# A search of crystals of space group F-43m for a given mean nearest-neighbour distance

Out of 10 crystals of space group F-43m, I looked for one with a mean nearest-neighbour distance of 2.49 Å, within 0.04 Å. Each candidate was calculated in turn using PBEsol in Quantum ESPRESSO. Below is a table of the candidates with their mean atomic mass, which is already known.

```
candidate   mean atomic mass (u)
KLaTaFeO6                   51.1
Li2GaRh                     46.6
TaNbCo4                     84.9
SrCaScIrO6                  46.1
CaHfZnIr                   119.0
Cr4FeNiS8                   41.4
ScZrPt4                    152.8
Mg4TiSiO8                   21.5
TiNbCu4                     65.8
SrMgFeH6                    19.3
```

In earlier results for crystals of space group F-43m, the mean atomic mass and the mean nearest-neighbour distance mostly rise together, with a higher mean atomic mass going with a larger mean nearest-neighbour distance, and this guided the choice. I began with Mg4TiSiO8, which gives 1.83 Å. The value is below the target, so the next candidate has a higher mean atomic mass. This is CaHfZnIr (119.0 u), which gives 2.87 Å. The last two results give a linear estimate of about 83.4 u for the mean atomic mass. Among those left, TaNbCo4 comes nearest at 84.9 u, and its result is 2.48 Å. This is within the tolerance, so this crystal is the one that was being looked for.